### Choice of shear strain between [001] and [100] for a set mean nearest-neighbour distance of Al2Ni (I4/mmm)

The question is at which shear strain between [001] and [100] the mean nearest-neighbour distance of Al2Ni (I4/mmm) reaches 2.5192 Å, within 0.0020 Å. Calculations with PBEsol in VASP answer it. Each run must use one of the settings 0, +2.25, +4.5 and +6.75 %.

Run one is at +6.75 %. It gives 2.4857 Å. The opening run used the extreme setting at one end. Its value lay below the target. The remaining candidates all lie on one side of it. Of these, +2.25 % comes next. It yields 2.5204 Å. This lies within the tolerance, and the search ends. Interpolating between the runs gives about +2.41 % for exactly 2.5192 Å.